Adjustment of strain along [111] under uniaxial stress to reach the required mean nearest-neighbour distance of BaTe (rock salt)

This memo records a search for the strain along [111] under uniaxial stress at which BaTe (rock salt) has a mean nearest-neighbour distance of 3.5305 Å, within 0.0008 Å, using PET-OMat-S in UPET. The set of permitted settings is -4.5, -3, -1.5 and 0 %. Runs outside this set are not possible.

Run 1 at 0 %: 3.5455 Å. Status: too high. Because stretching a crystal usually moves its atoms apart, the search moves to -3 %, which yields 3.5346 Å. Drawing a straight line through the last two points puts the target near -4.1 %. The run at -4.5 %, the closest available setting, gives 3.5301 Å. This is within tolerance of the target, and the search ends.